# Which share of Si replaced by Al puts the lattice parameter c of Co2NiPtSi4 (Pm) where we want it

We want the share of Si replaced by Al at which Co2NiPtSi4 (Pm) has a lattice parameter c of 6.06 Å, give or take 0.01 Å. The runs below use r2SCAN in VASP. The choice is limited to 0, 6.25, 12.5 and 25 %, so any answer has to be one of those.

A first calculation at 0 % comes out at 5.82 Å. Since the opening run sat at an extreme of the available settings and fell short, there is only one direction left to go. The next choice is therefore 6.25 %, which gives 5.88 Å. Drawing a straight line through the last two points puts the target near 25.0 %. The closest setting I can use is 25 %, and it gives 6.06 Å. The result is within the tolerance around the target, which ends the search after three runs.